This section looks for a band gap of 0.9 eV, within 0.1 eV, among 10 crystals of space group Imm2. We compute the band gap of each candidate separately, with PBEsol in Quantum ESPRESSO. The geometries come from an earlier relaxation with PBE. The table below gives the known mean atomic mass of each candidate.

```
candidate    mean atomic mass (u)
HfTaNb2MoC5                 70.13
AlGa2As3                    65.20
NaNO2                       17.25
BaSrZr2O6                   50.34
GaIn2Sb2P                   95.64
Ga2InSb3                   103.26
BaZrSi2Ge2                  71.66
Al6GaSbAs6                  57.35
SrZrSi2Ge2                  63.38
LiNO2                       13.24
```

Earlier results for crystals of space group Imm2 show that those with a higher mean atomic mass mostly have a smaller band gap. This guides the choice of candidate.

1. First comes SrZrSi2Ge2. Its result is 0.0 eV.
2. The value falls short of the target. A lower mean atomic mass is called for. BaSrZr2O6 has 50.34 u and gives 3.4 eV.
3. The last two results suggest, on a straight line, a mean atomic mass of about 59.93 u. So Al6GaSbAs6 comes next, with 57.35 u. It gives 0.9 eV.

The crystal matches the target within the tolerance. The search ends.